This section identifies which of 12 crystals that contain caesium has an effective electron mass of 0.55 mₑ, within 0.02 mₑ. We calculated candidates one by one with LDA in GPAW.

Earlier calculations provide the band gap for all candidates. The table lists them.

<table>
<tr><th>candidate</th><th>structure</th><th>band gap (eV)</th></tr>
<tr><td>CsKHI</td><td>P4mm</td><td>2.7</td></tr>
<tr><td>CsBiS2</td><td>R-3m</td><td>1.2</td></tr>
<tr><td>Cs2GePbI6</td><td>Pmc2_1</td><td>2.0</td></tr>
<tr><td>CsTlCl3</td><td>Fm-3m</td><td>0.4</td></tr>
<tr><td>Cs4GeSnPb2I12</td><td>Pm</td><td>1.8</td></tr>
<tr><td>Cs2HfF6</td><td>P-3m1</td><td>7.5</td></tr>
<tr><td>CsPb2Br5</td><td>I4/mcm</td><td>2.8</td></tr>
<tr><td>CsGaF4</td><td>I-4m2</td><td>5.7</td></tr>
<tr><td>CsPbI3</td><td>cubic perovskite</td><td>0.9</td></tr>
<tr><td>CsRbMgSe2</td><td>P-4m2</td><td>1.3</td></tr>
<tr><td>Cs2Zn3SeN2</td><td>P6/mmm</td><td>0.6</td></tr>
<tr><td>Cs2PtC2</td><td>P-3m1</td><td>1.1</td></tr>
</table>

Earlier results for crystals that contain caesium show that those with a larger band gap mostly have a larger effective electron mass. We used this to guide the choice. For CsTlCl3, the first candidate, the effective electron mass is 0.21 mₑ. To raise the result, we chose CsPb2Br5, whose band gap is larger (2.8 eV). This gives 0.44 mₑ. The result falls short of the target. CsGaF4, with its larger band gap of 5.7 eV, gives 0.55 mₑ. It is therefore the crystal we were looking for. The search took three runs.